We looked for the biaxial strain in the (001) plane that brings the volume per atom of AlInAsP (Pmm2) to 24.103 Å³ (tolerance 0.040 Å³), calculating with PET-MAD-S 1.6+D3(BJ) in UPET 0.3.1. We can carry out calculations at -1.2, 0, +1.2 and +2.4 %, and at no other settings.

At -1.2 % the result is 23.606 Å³.

So far the result is too low, and stretching a crystal usually gives it more volume. That points to 0 %, which gives 23.874 Å³.

A straight line through the last two runs reaches the target at about +1.0 %. The nearest available setting is +1.2 %, which gives 24.126 Å³.

That meets the tolerance, and the search finishes after three runs.

The table below summarises each run in turn, in the order carried out.

```
strain (%)	volume per atom (Å³)
-1.2	23.606
0	23.874
1.2	24.126
```